## Target density of Ti3Pt3SiGe2 (P3m1): search over biaxial strain in the (0001) plane

At which biaxial strain in the (0001) plane does the density of Ti3Pt3SiGe2 (P3m1) reach 9.472 g/cm³, within 0.010 g/cm³? This is determined by calculations with PET-OMat-S in UPET. No settings other than -1, -0.5, 0, +0.5 and +1 % were considered in the calculations.

A first run is made at 0 %. It gives 9.447 g/cm³. The next run used −1 %, which gave 9.562 g/cm³. This setting was chosen on the side indicated by physics, since stretching a crystal usually lowers its density and the preceding value was too low.

The results at −1 % and 0 % bracket the target. A run at −0.5 %, in between, gives 9.504 g/cm³. The closest result, 9.447 g/cm³, was obtained with 0 %, but it lies outside the tolerance, as does the result for the other neighbouring setting. Of the two settings, −0.5 % and 0 %, neither reaches 9.472 g/cm³, which lies between their results. Linear interpolation gives about −0.22 %.